Among 10 crystals of three elements, one with a volume per atom of 10.28 Å³, within 0.80 Å³, was sought. The volume per atom was calculated for one candidate at a time with SevenNet at the SevenNet-l3i5 level. Known values of the mean atomic mass for the candidates are listed as follows.

```
candidate             mean atomic mass (u)
YNiBi (half-Heusler)                118.86
Hg2TeSe (R3m)                       151.94
Ca4Al6O13 (I-43m)                    23.05
Nb2SiN3 (P-3m1)                      42.65
La2SeO2 (P-3m1)                      77.76
MgHfO3 (R-3)                         50.16
Zn5SnTe6 (P3m1)                     100.93
Zn2PF (P-6m2)                        45.18
NaLi2Sb (Heusler)                    39.66
ZrSi7C8 (P3m1)                       23.99
```

The selection is guided by earlier results for crystals of three elements, in which a higher mean atomic mass mostly went with a larger volume per atom.

The search was started with YNiBi. Its volume per atom was found to be 22.84 Å³.

A result above the target was obtained, so MgHfO3 was selected, having a lower mean atomic mass of 50.16 u. The calculation gave 11.73 Å³.

A linear estimate from the last two results placed the target at a mean atomic mass of about 41.19 u. The nearest candidate left was Nb2SiN3 (42.65 u), which gave 9.76 Å³.

This crystal is therefore the one that was sought, and the search is ended.